To identify, among 12 crystals of two elements, a crystal with a density of 4.69 g/cm³ to within 0.30 g/cm³, PBE calculations in VASP are carried out for one candidate after another.

The candidates, together with their mean atomic mass, already known, are set out below.

| candidate | mean atomic mass (u) |
|---|---|
| Hf4C (Fmmm) | 145.19 |
| CoSi (P4/nmm) | 43.51 |
| Cd4Se3 (P-43m) | 98.08 |
| ScAl2 (R-3m) | 32.97 |
| NaTe2 (C222_1) | 92.73 |
| PdPt2 (fluorite) | 165.53 |
| MgSe (rock salt) | 51.64 |
| BeS (P-42_1c) | 20.54 |
| B3As (ReO3 type) | 26.84 |
| GaP2 (P3m1) | 43.89 |
| Ti2C5 (C2/m) | 22.26 |
| Y2F (CdI2 type) | 65.60 |

Which candidate to try is decided with reference to crystals of two elements, for which earlier work shows that a higher mean atomic mass is mostly accompanied by a higher density. The calculation for Ti2C5, the first candidate, yields 3.67 g/cm³. Being too low, the result points towards a higher mean atomic mass. The choice falls on ScAl2 (32.97 u), which gives 2.83 g/cm³. Contrary to the rule of thumb, ScAl2 has moved away from the target, and so the mean atomic mass cannot be the only factor. We carry on with the remaining candidates. To raise the result, a candidate with a higher mean atomic mass is needed, and MgSe (51.64 u) is calculated next, giving 4.12 g/cm³. Joining the last two results by a straight line suggests a mean atomic mass near 59.89 u. Among those left, Y2F (65.60 u) is the nearest and gives 4.88 g/cm³. This crystal therefore meets the requirement, and the search is complete.